**The volume per atom of Sc2AlGaN4 (P3m1) as a function of biaxial strain in the (0001) plane**

Calculations with PBEsol in Quantum ESPRESSO serve to find the biaxial strain in the (0001) plane that brings the volume per atom of Sc2AlGaN4 (P3m1) to 12.38 Å³, to within 0.02 Å³. Calculations are available only at -3, -2, -1 and 0 %, so the answer must be chosen from these settings.

At 0 %, the starting point, the result is 12.48 Å³. The value so far is too high. Since stretching a crystal usually gives it more volume, the next run uses −2 %, which gives 12.24 Å³. A linear estimate places the target at about −0.8 %. At −1 %, the nearest available setting, the result is 12.37 Å³. The target is reached at −1 %, where the value is 12.37 Å³. In all, three runs were needed.